Here we search 8 crystals of space group I-4m2 for an elastic constant C13 of 49.8 GPa, allowing 0.7 GPa. The calculations use PBEsol+D3(BJ) in SIESTA and treat one candidate at a time.

Before starting, it helps to recall the mean nearest-neighbour distance of the candidates, known from earlier calculations:

```
candidate   mean nearest-neighbour distance (Å)
Mg2HgTe2Se                                2.686
Zn4CdSe3S2                                2.398
Zn2HgTe2Se                                2.588
Mg4CdSe3S2                                2.506
Al5As2P3                                  2.390
Zn5Te2S3                                  2.423
Cd4HgSe5                                  2.630
MgCd4Se5                                  2.607
```

The choice is guided by what earlier results show for crystals of space group I-4m2. Within this group, a larger mean nearest-neighbour distance mostly comes with a lower elastic constant C13. The calculation for Mg2HgTe2Se comes first and gives 39.7 GPa. We are below the target, and a crystal with a smaller mean nearest-neighbour distance comes next: Mg4CdSe3S2, at 2.506 Å. Its result is 49.3 GPa. Mg4CdSe3S2 meets the target with 49.3 GPa, against 49.8 GPa, after two runs.